### Matching a target ionisation energy within a set of sheets that contain lead

The task is to find, among 10 sheets that contain lead, a crystal whose ionisation energy is 6.03 eV within 0.06 eV. We use rev-vdW-DF2 in Quantum ESPRESSO and calculate one candidate after the other.

We start from the band gap of each candidate, which earlier calculations provide. The values are collected below.

```
candidate                  form  band gap (eV)
PbC2O4             single layer           3.03
GePbO2                 2 layers           2.02
SnPbO2             single layer           2.43
BaSn2PbF8              2 layers           3.91
PbO                    5 layers           1.51
SnPb2O3            single layer           2.24
GePbPBr                2 layers           0.61
PbBi2Te4   parallel, Te over Te           0.87
V2PbO6             single layer           2.26
PbSeO3                 2 layers           3.18
```

Earlier results for sheets that contain lead show that those with a larger band gap mostly have a higher ionisation energy. We use this to guide the choice.

Starting with PbO, we get an ionisation energy of 4.36 eV.

That is too low, so the next candidate should have a larger band gap: PbC2O4, with 3.03 eV. It gives 6.06 eV.

This lies within the tolerance of the target, so we have found our crystal.